The aim is to find the biaxial strain in the (0001) plane at which ScAlGa2N4 (R3m) has a static permittivity of 77.89 to within 2.00, using PBE in VASP 6.6.1. The settings open to us are limited to -0.8, 0, +0.8 and +1.6 %.

The run at 0 % comes out at 52.42. That is too low, and one run does not show which way to go, so we tried +1.6 % next, which gives 78.43. That is within the tolerance of the target, so the search stops here.